This experiment searches 14 crystals that contain indium for a maximum zone-centre phonon frequency without LO shift of 362.2 cm⁻¹, allowing 20.0 cm⁻¹ either way. Each candidate is calculated separately with PET-OMat-S, using UPET 0.3.1.

The mean atomic mass of each candidate is already known and is listed below.

| candidate | mean atomic mass (u) |
|---|---|
| ScAl2InN4 (P3m1) | 34 |
| TiIn3O6 (R3) | 49 |
| Zr4In2CN (P-3m1) | 78 |
| Mn3Ga2InNi6 (P-3m1) | 64 |
| InN (wurtzite) | 64 |
| In3Ni2Cu (Cmmm) | 88 |
| In5BN6 (P31m) | 56 |
| Ca3In (Fm-3m) | 59 |
| InCuAu2 (I4/mmm) | 143 |
| NbInS4 (R-3m) | 56 |
| AlGaInAs3 (Imm2) | 73 |
| InPd6Sn (Fm-3m) | 109 |
| Ga2In3AsN4 (Imm2) | 61 |
| InNi9Sn2 (P-6m2) | 73 |

The choice of candidates is guided by a trend seen in earlier results for crystals that contain indium: where the mean atomic mass is higher, the maximum zone-centre phonon frequency without LO shift is mostly lower.

The first run is for ScAl2InN4 and gives 773.9 cm⁻¹. The value is too high, so the search turns to a higher mean atomic mass: In3Ni2Cu, at 88 u, gives 232.0 cm⁻¹. Because the last result falls short of the target, AlGaInAs3 is taken next for its lower mean atomic mass of 73 u. Its result is 348.2 cm⁻¹. This crystal is the one that was looked for, so the search ends here.